Which of the 14 crystals of space group R3m that contain nitrogen reaches a maximum zone-centre phonon frequency without LO shift of 465.56 cm⁻¹, within 9.00 cm⁻¹? The candidates are calculated in turn with PBE, using the unnamed plane-wave code. Values of the mean nearest-neighbour distance from earlier calculations are available for all candidates and are listed below.

```json
[
  {"candidate": "Sc3AlInN5", "mean nearest-neighbour distance (Å)": 2.2172},
  {"candidate": "YSc2GaN4", "mean nearest-neighbour distance (Å)": 2.2571},
  {"candidate": "YSc2Al2N5", "mean nearest-neighbour distance (Å)": 2.1891},
  {"candidate": "In5As4N", "mean nearest-neighbour distance (Å)": 2.5263},
  {"candidate": "HfTi3CN3", "mean nearest-neighbour distance (Å)": 2.1603},
  {"candidate": "AlGaPN", "mean nearest-neighbour distance (Å)": 2.0012},
  {"candidate": "Ga2In3N5", "mean nearest-neighbour distance (Å)": 2.0480},
  {"candidate": "AlIn4Sb3N2", "mean nearest-neighbour distance (Å)": 2.4190},
  {"candidate": "Zr2Hf2N3", "mean nearest-neighbour distance (Å)": 2.2643},
  {"candidate": "Sc3AlGaN5", "mean nearest-neighbour distance (Å)": 2.1755},
  {"candidate": "YSc2Ga2N5", "mean nearest-neighbour distance (Å)": 2.2309},
  {"candidate": "YSc2AlN4", "mean nearest-neighbour distance (Å)": 2.2346},
  {"candidate": "YSc2In2N5", "mean nearest-neighbour distance (Å)": 2.3119},
  {"candidate": "In2PN", "mean nearest-neighbour distance (Å)": 2.2954}
]
```

The choice is guided by earlier results for crystals of space group R3m that contain nitrogen, which show that those with a larger mean nearest-neighbour distance mostly have a lower maximum zone-centre phonon frequency without LO shift.

We begin with YSc2Ga2N5, which gives 623.11 cm⁻¹.

The value is above the target, which points to a larger mean nearest-neighbour distance. Accordingly, In5As4N (mean nearest-neighbour distance 2.5263 Å) is calculated and gives 466.46 cm⁻¹.

The result falls within the tolerance, and the search among the crystals stops here after two runs.